At which biaxial strain in its plane does the film height of W2TeSe3 (single layer) reach 3.540 Å, within 0.005 Å? We answer this with a series of PBE calculations in GPAW. Because the runs could be performed only at -2, -1, 0, +1 and +2 %, the search for the wanted value is restricted to these settings.

A first calculation at 0 % gives 3.566 Å. The result lies above the target, and with only one run the direction is unknown, so a second run follows at -1 %, giving 3.592 Å. Following a linear estimate of about +1.0 % from the last two runs, we take the closest available setting, +1 %, which gives 3.540 Å. This meets the target of 3.540 Å within the tolerance, and the search stops.